Aim of this experiment: find the biaxial strain in the (0001) plane that brings the effective hole mass of SiC (R3m) to 0.512 mₑ (tolerance 0.004 mₑ). Method: revTPSS, as implemented in VASP. For this question, only the settings -1.2, 0, +1.2 and +2.4 % are open to us in the runs.

The starting point is 0 %, with a result of 0.610 mₑ. The value is above the target. A single run does not show the direction, so we try +2.4 % next and obtain 0.513 mₑ. The result is within the tolerance, which completes the search. In total we made two runs.